## On the strain along [001] under uniaxial stress required for a given volume per atom in TiN (rock salt)

The question addressed here is what strain along [001] under uniaxial stress gives TiN (rock salt) a volume per atom of 9.143 Å³, allowing a deviation of 0.010 Å³. It is answered by calculations with GFN1-xTB in tblite 0.8.0. The setting may take the values -3, -1.5, 0, +1.5 and +3 % and no others.

Starting at -3 %, the calculation returns 9.091 Å³. So far the value is too low. It is known that stretching a crystal usually gives it more volume. The search therefore continues with 0 %, and the result is 9.187 Å³. The last two runs, joined by a straight line, point to approximately -1.4 %. At -1.5 %, the closest available setting, the value is 9.136 Å³. This agrees with the target of 9.143 Å³ within the tolerance, and the search ends after three runs.